At which biaxial strain in the (001) plane does the minimum direct gap of Si2GeN4 (Cc) reach 3.513 eV, within 0.007 eV? Calculations with PBE in Quantum ESPRESSO 7.5 answer this. Only the values -3, -2, -1 and 0 % can be sampled in the calculations.

The starting point is -1 %. It gives 3.451 eV. The result is below the target. A single run cannot show the direction, so the next run is at -2 %. It gives 3.518 eV. This is within the tolerance of the target. The search ends here.